Candidates: 15 point defects in crystals that contain gallium. Wanted: a defect formation energy of 1.53 eV, tolerance 0.20 eV. The defect formation energy is computed candidate by candidate with PBEsol in GPAW.

The outward shift of the neighbours of each candidate is known from earlier calculations. The table below lists them.

| candidate | crystal structure | defect | mean outward shift of neighbours (Å) |
|---|---|---|---|
| Ga2CS | Cm | S-on-C antisite, +3.6% biaxial strain in the (10-10) plane, cell of 32 atoms | 0.379 |
| Ga2BiSe4 | P4/nnc | Bi vacancy, cell of 27 atoms | −0.434 |
| Ga2SeS | – | S-on-Se antisite, sheet, cell of 32 atoms | −0.026 |
| GaInAs2 | R3m | As vacancy (next to 3 Ga and 1 In), cell of 27 atoms | −0.176 |
| AlGa2InSb4 | R3m | Al-on-Ga antisite (site 1 of 2), cell of 32 atoms | 0.008 |
| Ga13C2 | R-3m | Ga vacancy (next to 6 Ga), cell of 29 atoms | −0.295 |
| ZrAl2Ga | I4/mmm | Al-on-Zr antisite, cell of 36 atoms | 0.002 |
| Li3Ga2 | R-3m | Li-on-Ga antisite, cell of 35 atoms | 0.020 |
| Li4GaAu2As | R3m | Ga vacancy, cell of 31 atoms | −0.142 |
| MnGa2Co | I4/mmm | Mn-on-Co antisite, cell of 32 atoms | 0.004 |
| AlGaF6 | P4/mmm | Al-on-Ga antisite, cell of 32 atoms | −0.060 |
| Al4Ga | C2/m | Ga vacancy, cell of 34 atoms | −0.064 |
| GaAl3As4 | R3m | Al vacancy (site 3 of 3), −2% biaxial strain in the (0001) plane, cell of 31 atoms | −0.211 |
| Ga3BAs4 | P3m1 | B vacancy, cell of 31 atoms | 0.025 |
| LiGaTe2 | P-4m2 | Ga vacancy, cell of 31 atoms | −0.382 |

For point defects in crystals that contain gallium, earlier results link outward shift of the neighbours and defect formation energy. A larger outward shift of the neighbours mostly means a lower defect formation energy. The next candidate is chosen on that basis.

The first candidate is the Ga vacancy in LiGaTe2. Its defect formation energy comes out as 3.21 eV.

The value is too high, so the search moves to a larger outward shift of the neighbours. The As vacancy in GaInAs2 has −0.176 Å, and its result is 2.88 eV.

The result is above the target. The S-on-Se antisite in Ga2SeS has a larger outward shift of the neighbours (−0.026 Å) and is tried next. It gives −0.22 eV.

Drawing a straight line through the last two results gives an outward shift of the neighbours of about −0.111 Å. The Ga vacancy in Li4GaAu2As, at −0.142 Å, is the nearest candidate left. Its result is 1.54 eV.

This crystal fits. The search is complete after four runs.